Here we search for one setting. What biaxial strain in the plane normal to [001] brings the pressure of ScAl3 (Cu3Au type) to -2.8 GPa? We accept any result within 0.1 GPa. The runs use the unnamed code with PBE. The answer must come from the settings we can actually run. Those are +1.2, +1.8, +2.4 and +3 %, and only those.

We begin with a run at +3 %. It returns -3.4 GPa.

So far the value is too low. Since stretching a crystal lowers the pressure in it, the search moves to +2.4 %. That run gives -2.8 GPa. This is close enough to the target of -2.8 GPa. We stop here.